Al7GaP8 (Pm): strain along [010] under uniaxial stress required for a target maximum zone-centre phonon frequency without LO shift

Calculations with r2SCAN in the unnamed plane-wave code determine at which strain along [010] under uniaxial stress the maximum zone-centre phonon frequency without LO shift of Al7GaP8 (Pm) reaches 439.1 cm⁻¹ within 0.6 cm⁻¹. Calculations are available only at -2, -1, 0, +1 and +2 %.

The first run, at -1 %, gives 442.6 cm⁻¹. This exceeds the target, and a single point does not show which way to move. A run at +1 % gives 436.4 cm⁻¹.

From a straight line through the last two results, the target lies at about +0.1 %. We run at 0 %, the nearest setting available, and obtain 439.1 cm⁻¹. This is within tolerance of the target, and the search ends.